The question here is which strain along [1-100] under uniaxial stress brings the transverse strain of AlP (wurtzite) to 0.244 %, with a tolerance of 0.050 %. The runs were done with PBEsol in the unnamed code. We can run the calculations at -2, -1, +1 and +2 %, and at no other settings.

At +2 %, the first result is −0.515 %. Our value is too low. It is known that a crystal that is stretched in one direction usually shrinks across it. Following that, we try +1 % and obtain −0.260 %. A straight line through the last two runs reaches the target at about −1.0 %. The nearest available setting is −1 %, which gives 0.265 %. This meets the target of 0.244 % within the tolerance, so no further runs are needed. In total the search took three runs.